The question considered here is which biaxial strain in the (0001) plane gives Pb4Te3Se (R-3m) a density of 8.466 g/cm³, to within 0.020 g/cm³. It is answered with LDA calculations carried out in VASP. The set of settings at which calculations were possible is limited to -2.4, -1.2, 0, +1.2 and +2.4 %.

A first run is made at 0 %, giving 8.562 g/cm³. The search has so far produced a value that is too high. As stretching a crystal usually lowers its density, the next run is made at +2.4 %, which returns 8.391 g/cm³. On a linear estimate from the last two points, the target should be reached at roughly +1.3 %. At +1.2 %, the nearest setting available, the calculation gives 8.474 g/cm³. The result is therefore within the tolerance, and the search concludes.